**Minimum direct gap of SiGeO4 (P321) as a function of pressure**

Task: find the pressure at which SiGeO4 (P321) has a minimum direct gap of 4.31 eV (tolerance 0.02 eV). Method: PBEsol, in Quantum ESPRESSO. Restriction: the setting is limited to 0, 3, 6 and 9 GPa.

Run 1 (0 GPa): 3.88 eV. The starting setting was at one end of the range, and it fell short. Hence only settings on the opposite side are left, and 6 GPa is tried next, giving 4.21 eV. A straight line through the last two runs reaches the target at about 7.8 GPa. The nearest available setting is 9 GPa, which gives 4.30 eV. This is within the tolerance, and the search ends.